A worked search: the mean nearest-neighbour distance of crystals of space group R-3m

Which of 9 crystals of space group R-3m had a mean nearest-neighbour distance of 1.94 Å, within 0.05 Å? To find out, we calculated the mean nearest-neighbour distance of one candidate at a time, using PBE in VASP. The table below lists the mean atomic mass of each candidate, which was already known before the search.

| candidate | mean atomic mass (u) |
|---|---|
| Mg6CdS7 | 34 |
| Al4CoCu | 38 |
| CoCu | 61 |
| YNb | 91 |
| ZnP3 | 40 |
| VFeN2 | 34 |
| Cu5Ge2 | 66 |
| NbSiO4 | 31 |
| CsRbCl2 | 72 |

Our choice was guided by earlier results for crystals of space group R-3m. In those, a higher mean atomic mass had mostly come with a larger mean nearest-neighbour distance.

The search started with YNb. The calculation gave 3.21 Å.

The last value was too high, so we looked for a lower mean atomic mass. With 38 u, Al4CoCu fit, and it gave 2.44 Å.

This was too high, so next we chose a crystal with a lower mean atomic mass: NbSiO4, whose mean atomic mass is 31 u. It gave 1.93 Å.

This was the crystal we had been looking for, so the search stopped here.